### Tuning the longitudinal speed of sound of ZnCdO2 (P-4m2) by share of Cd replaced by Mg

We run MACE with MACE-MPA-0 at several values of the share of Cd replaced by Mg until the longitudinal speed of sound of ZnCdO2 (P-4m2) lies within 0.08 km/s of 5.26 km/s. Runs are possible only at 0, 33.3, 66.7 and 100 %, and the search therefore stays within this set.

We begin with a run at 66.7 %. It gives 5.75 km/s.

The result exceeds the target. We test 100 % to learn which way the value moves and get 6.58 km/s.

Drawing a straight line through the last two results, we expect the target at about 47 %. The run at 33.3 %, the nearest setting, yields 5.23 km/s.

The result meets the target of 5.26 km/s within the tolerance, so the search stops here.